Among 8 films that contain tin, we look for one whose ionisation energy equals 4.393 eV to within 0.070 eV. The ionisation energy is calculated with TPSS in VASP, one candidate after another. The geometries entering these calculations come from a prior relaxation with PBE. Each candidate's band gap is already available from earlier calculations, and the table below sets these values out.

| candidate | crystal structure | film | band gap (eV) |
|---|---|---|---|
| SiSn(100) | Pmma | 10.5 Å, H-capped | 0.9 |
| Ge2SnTe3(010) | Cm | 8.6 Å | 0.7 |
| Hf2Sn3O10(110) | – | 7 Å, Hf at the surface | 1.9 |
| SnO2(110) | – | 7 Å, Sn at the surface | 1.7 |
| Zr2SnO6(010) | – | 8 Å, Sn at the surface | 1.8 |
| SrSnN2(100) | P4/nmm | 8.0 Å | 0.2 |
| SnS2(001) | Fd-3m | 13.2 Å | 1.0 |
| SnC(11-20) | wurtzite | 3.6 Å, H-capped | 3.8 |

Within films that contain tin, earlier results show that a higher ionisation energy is mostly found together with a larger band gap, and we let this guide the choice.

We start with SrSnN2(100), whose ionisation energy comes out as 3.637 eV. Since the value is too low, the search turns to a larger band gap, choosing SnS2(001) (1.0 eV). It gives 6.037 eV. The straight line through the two most recent results reaches the target at a band gap of about 0.5 eV. Choosing the nearest remaining crystal, Ge2SnTe3(010) with 0.7 eV, we find 4.735 eV. At this point the search can go no further. The rule we have followed, together with what the calculations have shown, puts the band gap of the wanted crystal somewhere between 0.2 eV and 0.7 eV, yet none of the remaining candidates lies there. Of everything computed in the three runs, the value for Ge2SnTe3(010) came closest, at 4.735 eV.